## Biaxial strain in the (0001) plane required for a given maximum zone-centre phonon frequency without LO shift in TiS2 (CdI2 type)

For TiS2 (CdI2 type), the biaxial strain in the (0001) plane is varied until the maximum zone-centre phonon frequency without LO shift comes to 380.9 cm⁻¹ within 0.6 cm⁻¹. Method: LDA, program: SIESTA. Only the settings 0, +0.5, +1 and +1.5 % are available for calculation.

At +1.5 %, 371.9 cm⁻¹ is obtained. With the first value too low and the first setting already at the edge of the range, all remaining candidates lie on one side. The run at +0.5 % followed, giving 380.8 cm⁻¹. The target of 380.9 cm⁻¹ is met at +0.5 % (380.8 cm⁻¹). Total: two runs.